Which of 11 crystals that contain indium has a minimum direct gap of 1.267 eV, within 0.040 eV? The minimum direct gap is calculated with LDA in GPAW, one candidate at a time. Structures used here were relaxed beforehand with PBE+D3(BJ). For guidance, the known mean atomic mass of each candidate appears in the following table.

```
candidate	structure	mean atomic mass (u)
InSe	P6_3/mmc	97
Ga5InTe6	Cm	102
AlGa4In3Te8	P3m1	104
LiInPCl	R3m	47
Al2Ga5InS8	P3m1	48
AlGa4In3Se8	P3m1	80
In4TeSe2S	Pm	97
Ga2In6Se5S3	P3m1	82
In2SbI	P6_3mc	120
AlGa4In3S8	P3m1	57
InS	P-6m2	73
```

The choice is guided by earlier results for crystals that contain indium: where the mean atomic mass is higher, the minimum direct gap is mostly smaller. First up: LiInPCl, with a minimum direct gap of 1.396 eV. Too high. Turning to a higher mean atomic mass, the next candidate is Al2Ga5InS8 (48 u), which gives 1.258 eV. The search ends here, after two runs: this crystal meets the target, 1.267 eV.